A wanted density for BaTi2PbO6 (Pmm2) by adjusting the strain along [001] under uniaxial stress

The aim is the strain along [001] under uniaxial stress at which BaTi2PbO6 (Pmm2) has a density of 6.96 g/cm³, to within 0.01 g/cm³. Calculations use PBEsol in Quantum ESPRESSO 7.5. Only the settings -2, -1, 0, +1 and +2 % are available for calculation, and no values in between can be run.

Starting at 0 %, the result is 7.05 g/cm³.

It is known that stretching a crystal usually lowers its density. Because the current value is too high, the next run used +2 % and obtained 6.96 g/cm³.

Since the result is within the tolerance, the search ends.